Calculations with PBE in VASP 6.6.1 are used to determine the biaxial strain in the (0001) plane at which Ti5Sn3 (P6_3/mcm) attains a mean nearest-neighbour distance of 2.7340 Å, to within 0.0040 Å. It should be kept in mind that the available settings are restricted to -2.4, -1.2, 0, +1.2 and +2.4 %, and no calculation can be performed between or beyond them.

At 0 %, the starting point, the result is 2.7546 Å. It is known that stretching a crystal usually moves its atoms apart. With the current value too high, this fixes the side on which the search must continue, and the run with −2.4 % returned 2.7192 Å.

A linear estimate from the last two results places the target at about −1.4 %, so the next run is made at −1.2 %, the closest setting available, and gives 2.7367 Å. That is close enough to 2.7340 Å, so no further run is needed.